**Dependence of the density of HfTiNb2C4 (C2/m) on biaxial strain in the (100) plane**

The question is at which biaxial strain in the (100) plane the density of HfTiNb2C4 (C2/m) reaches 8.795 g/cm³, within 0.010 g/cm³. Calculations with PBEsol in Quantum ESPRESSO answer it. Calculations are available only at -1.5, -1, -0.5 and 0 %, so the answer must be chosen from these settings.

In the first run, at 0 %, the value obtained is 8.643 g/cm³.
Because stretching a crystal usually lowers its density, a value that is too low calls for a move to −0.5 %. That setting gives 8.702 g/cm³.
A straight line through the last two runs reaches the target near −1.29 %. The nearest available setting, −1.5 %, gives 8.821 g/cm³.
The next run is placed at −1 %, between −1.5 % and −0.5 %, whose results lie on either side of the target. It gives 8.761 g/cm³.
No available setting meets the target. The results for −1.5 % and −1 %, which are neighbouring settings, bracket 8.795 g/cm³, but neither lies within the tolerance. The closer is −1.5 %, with 8.821 g/cm³, and a straight line between the two results reaches 8.795 g/cm³ at about −1.28 %.